Runs with TPSS in Quantum ESPRESSO determine at which pressure the Fermi velocity of Cu (fcc) equals 11.172 ×10⁵ m/s, within 0.005 ×10⁵ m/s. Before these calculations, we relax all crystal structures with PBEsol. Only the settings 0, 1.5, 3, 4.5 and 6 GPa are available for runs.

At 0 GPa, the first calculation yields 11.069 ×10⁵ m/s. An extreme setting gives the first value, and that value is too low. The search therefore continues on the one remaining side with 1.5 GPa, which returns 11.095 ×10⁵ m/s.

A straight line through the last two runs reaches the target at about 5.9 GPa. The nearest available setting is 6 GPa, which gives 11.171 ×10⁵ m/s. The result matches the target of 11.172 ×10⁵ m/s within the tolerance, and the search stops after three runs.

The following table collects every run from this report in the order of execution.

```
pressure (GPa)	mean Fermi velocity (×10⁵ m/s)
0	11.069
1.5	11.095
6	11.171
```